Among 10 crystals of space group Fmmm that contain selenium, which one has a lattice parameter a close to 8.695 Å? We accept anything within 0.090 Å. Each run is a PBEsol calculation in VASP. We do know the mean atomic mass of every candidate. The table lists it:

| candidate | mean atomic mass (u) |
|---|---|
| BaTeSe | 114.6 |
| SnPb3TeSe2S | 132.2 |
| Rb2Pt3Se4 | 119.1 |
| Mg2SeS | 39.9 |
| Cd2SnPb5Te6Se2 | 143.9 |
| Pd2SeO | 77.0 |
| GaInTeSe | 97.8 |
| Cd2Sn5PbTe6Se2 | 121.8 |
| GaTlSeS | 96.3 |
| GaTlTeSe | 120.2 |

We can lean on earlier results for crystals of space group Fmmm that contain selenium. In those, the lattice parameter a is mostly larger where the mean atomic mass is higher. So we pick candidates with that in mind. First up is Cd2SnPb5Te6Se2, which gives 8.821 Å. The result is too high, so the next mean atomic mass should be lower. SnPb3TeSe2S has 132.2 u. It gives 8.610 Å. This is close enough to 8.695 Å. So this crystal is the one we wanted.